We look for the pressure that brings the lattice parameter c of Ti2Al3Co (P4mm) to 10.153 Å, within 0.010 Å, using r2SCAN calculations in VASP. We can compute the crystal only at 0, 2.5, 5 and 7.5 GPa.

Starting at 0 GPa, we get 10.294 Å. The current value is too high. It is known that pressure usually shortens the lattice parameters, so the search shifts to 2.5 GPa and finds 10.224 Å. Drawing a straight line through the two latest points puts the target near 5.0 GPa. At 5 GPa, the nearest setting we can use, the value is 10.159 Å. That is within the tolerance, so the search stops here.